Among 12 crystals that contain hafnium, we look for a density of states near the Fermi level of 0.64 states/eV per atom with a tolerance of 0.03 states/eV per atom. The density of states near the Fermi level of each candidate is calculated with AM05 in SIESTA 5.4.2, one at a time. The crystal structures were relaxed beforehand with a different method, PBE. The following table shows each candidate with its known mean atomic mass.

```
candidate	structure	mean atomic mass (u)
Hf2TaNbC4	C2/m	85
HfTiSi2Ge2	F222	71
Zr2Hf2N3	R3m	83
HfRh3	Cu3Au type	122
Hf3Ge2	P6_3/mmc	136
Hf3Ga2W3	R32	153
SrHfH6	R-3m	34
HfN	rock salt	96
CaHfH6	R-3m	28
HfW2MoN4	P3m1	87
Hf4C3N	R-3m	96
Hf3B2	P6_3/mmc	111
```

Earlier results for crystals that contain hafnium show that those with a higher mean atomic mass mostly have a higher density of states near the Fermi level. This rule guides the choice of the next candidate.

We start with Hf3Ge2, which gives 0.70 states/eV per atom. This is too high, so the next candidate should have a lower mean atomic mass. We take HfRh3, whose mean atomic mass is 122 u. It gives 0.93 states/eV per atom. Here the rule of thumb fails. The result for HfRh3 moved away from the target, so the mean atomic mass is not the whole story. We keep searching. To lower the result, we choose a lower mean atomic mass. The candidate HfW2MoN4 (87 u) gives 0.35 states/eV per atom. Linear estimate from the last two results: mean atomic mass about 104 u. The nearest remaining candidate, Hf3B2 at 111 u, gives 0.65 states/eV per atom. The result lies within the tolerance around the target, which makes this crystal the answer to the search.